Finding a target elastic constant C11 among crystals that contain carbon

Starting from 10 crystals that contain carbon, candidates were calculated one by one with PBE in Quantum ESPRESSO to find one with an elastic constant C11 of 488 GPa, within 10 GPa.

The formation energy of each candidate was known from earlier calculations and is listed below.

```
candidate          formation energy (eV/atom)
TiC (rock salt)                        −0.895
SrC2 (I4/mmm)                          −0.058
LiNi3C (Pm-3m)                         −0.089
SnC (zinc blende)                       0.765
SiSnC2 (P6_3mc)                         0.412
TiC (zinc blende)                      −0.227
LiAlC (P6_3/mmc)                        0.030
ZrRu3C (Pm-3m)                         −0.352
Nb3CN2 (P-6m2)                         −0.878
SiC (P6_3mc)                           −0.272
```

Among crystals that contain carbon, a higher formation energy mostly went with a lower elastic constant C11 in earlier results, and the search made use of this.

The first candidate was Nb3CN2, with an elastic constant C11 of 529 GPa. The result was above the target, and the next candidate was chosen with a higher formation energy. This was ZrRu3C (−0.352 eV/atom), which gave 515 GPa. A linear estimate from the last two results placed the target near a formation energy of 0.662 eV/atom. The closest remaining candidate was SnC, at 0.765 eV/atom, which gave 196 GPa. The straight line through the two latest results met the target at a formation energy of about −0.257 eV/atom, and SiC, at −0.272 eV/atom, was the nearest candidate left. It gave 487 GPa. The value was within the tolerance, so this crystal was taken as the result of the search.